Calculations with PBEsol in VASP serve to locate the pressure at which AlIn2Sb2As (P3m1) reaches a lattice parameter a of 4.435 Å, within 0.007 Å. The available settings were limited to 0, 2, 4 and 6 GPa.

The first run, at 6 GPa, gives 4.291 Å. So far the result is too low, and because pressure usually shortens the lattice parameters, the search moves to 4 GPa. There the calculation gives 4.331 Å.

The last two runs, joined by a straight line, point to about -1.2 GPa. The run is made at 0 GPa, the nearest available setting, with a result of 4.431 Å. With this value inside the tolerance, the search stops after three runs.